Target: a volume per atom of 31.6 Å³, within 0.6 Å³, among 13 crystals that contain antimony. Candidates are calculated sequentially with PBEsol in VASP. The mean atomic mass of each candidate is already known and is listed below.

```
candidate            mean atomic mass (u)
Ga3SbN4 (P3m1)                      48.37
GaInSbP (Pmc2_1)                    84.32
Al4SbAsP2 (Pm)                      45.82
Ga4In4Sb5As3 (Pmm2)                 98.23
In3Au2Sb (R3m)                     143.36
InSbS2 (P-6m2)                      75.17
AlGa2InSb4 (R3m)                    96.04
Ga4BiSb3 (P-43m)                   106.64
Al4GaSb4As (Cm)                     73.96
AlSbAsP (Cc)                        63.66
Ga3BiSbP (P3m1)                     95.15
Fe2SbAsS2 (P-1)                     62.08
GaInSb2 (P-4m2)                    107.02
```

Among crystals that contain antimony, a higher mean atomic mass has mostly gone with a larger volume per atom in earlier results. The search uses this to decide which candidate to try.

First, Ga3BiSbP is calculated, giving 26.6 Å³.

Since the value is too low, GaInSb2 is tried next because of its higher mean atomic mass of 107.02 u. Its result is 31.6 Å³.

As this falls within the tolerance, the search ends with this crystal after two runs.